This section records a search among 11 films with (11-20) faces for one with an ionisation energy of 5.297 eV, with a tolerance of 0.060 eV. Candidates are calculated one after another with PBEsol using GPAW 26.7.0. The table below gives the band gap of each candidate, taken from earlier calculations.

\begin{tabular}{lrrr}
\hline
candidate & crystal structure & film & band gap (eV) \\
\hline
ZnCdSeS(11-20) & R3m & 10.0 Å & 1.56 \\
AlGaInP3(11-20) & P3m1 & 5.9 Å & 0.51 \\
Be3Si3SbP5(11-20) & – & 11 Å, Sb at the surface & 0.20 \\
In2AsN(11-20) & R3m & 3.9 Å & 1.33 \\
Si3PbC4(11-20) & P3m1 & 8.1 Å & 0.15 \\
SnPb2Se3(11-20) & P-3m1 & 8.6 Å & 0.71 \\
Tl2BrCl(11-20) & R-3m & 9.1 Å & 2.81 \\
CdHgS2(11-20) & P3m1 & 8.3 Å & 1.37 \\
SnPbSeS(11-20) & R3m & 6.3 Å & 0.29 \\
Al2Ga2InAs5(11-20) & R3m & 8.1 Å & 1.00 \\
LiSbTe2(11-20) & R-3m & 8.5 Å & 0.60 \\
\hline
\end{tabular}

Previous work on films with (11-20) faces shows that a larger band gap usually goes with a higher ionisation energy. Within films with (11-20) faces, this serves as a guide when choosing which candidate to calculate.

1. The search starts with Si3PbC4(11-20), which gives 4.240 eV.
2. Since the result falls short of the target, CdHgS2(11-20) is chosen next for its larger band gap of 1.37 eV. Its value is 5.920 eV.
3. A linear estimate based on the last two results puts the required band gap at about 0.92 eV. The nearest candidate left is Al2Ga2InAs5(11-20), with 1.00 eV, and the calculation gives 5.136 eV.
4. Joining the last two results by a straight line gives a band gap of about 1.08 eV for the target. In2AsN(11-20), with 1.33 eV, is the closest of those remaining and gives 5.260 eV.

The crystal sought has therefore been found, after four runs.